ScAu (CsCl type): density controlled by share of Au replaced by Cu

Which share of Au replaced by Cu gives ScAu (CsCl type) a density of 6.5 g/cm³, to within 0.3 g/cm³? r2SCAN runs in GPAW settle this. Only the settings 0, 25, 50, 75 and 100 % are available for runs.

Starting at 50 %, the result is 7.9 g/cm³. The value is above the target, but one run cannot show the direction. At 25 % the result is 9.2 g/cm³. Drawing a straight line through the last two results puts the target near 77 %. The run at 75 %, the nearest setting, gives 6.6 g/cm³. That is within the tolerance. The search stops here, after three runs.